Goal: find the pressure that gives NiSi2 (fluorite) a mean nearest-neighbour distance of 2.3068 Å, to within 0.0020 Å. Method: PBEsol in VASP 6.6.1. The setting is limited to a fixed set. It can take 0, 3, 6 and 9 GPa, and nothing in between.

First run: 0 GPa. Result: 2.3343 Å. The current result is too high. We know that pressure usually brings the atoms closer together. So we move to 3 GPa. The result there is 2.3204 Å.

The linear estimate from the last two runs is about 5.9 GPa. We take 6 GPa, the closest available setting. The result is 2.3076 Å. The tolerance is met, and no further run is needed.